A crystal with a chosen ionisation energy from among films with (001) faces

Among 11 films with (001) faces, we look for an ionisation energy of 5.0 eV, allowing 0.1 eV. Candidates are calculated one after another with r2SCAN in VASP 6.6.1. The table below lists the band gap for every candidate, taken from earlier calculations.

```
candidate    crystal structure              film  band gap (eV)
Si3Ge2(001)               C2/m  16.1 Å, H-capped          1.155
Y2HfO5(001)               Cmcm            16.1 Å          3.626
GaAs(001)                 Pa-3             6.9 Å          1.572
CaSe(001)            rock salt             8.8 Å          2.737
CaI2(001)                 Pnnm             4.5 Å          4.697
SiN2(001)                 Pa-3            11.1 Å          3.861
YSc4N5(001)               I4/m             6.8 Å          0.628
Li4PH(001)              I4_1/a             6.0 Å          1.970
VO2(001)              P4_2/mnm             4.2 Å          0.295
PbS(001)             rock salt            15.0 Å          1.064
TaAlO4(001)               P2/c             4.9 Å          3.183
```

Earlier results for films with (001) faces show that those with a larger band gap mostly have a higher ionisation energy, which guides our choice among them.

Starting with CaI2(001), we obtain an ionisation energy of 7.1 eV.

To bring the value down, the search moves to a smaller band gap and takes Li4PH(001) (1.970 eV), which gives 3.5 eV.

Drawing a straight line through the latest two results gives a band gap of about 3.106 eV. We calculate TaAlO4(001) (3.183 eV) and obtain 7.0 eV.

A straight line through the last two results puts the target at a band gap of about 2.490 eV. The closest remaining candidate is CaSe(001) (2.737 eV), which gives 5.0 eV.

This crystal fits the search, and no further candidates need to be checked.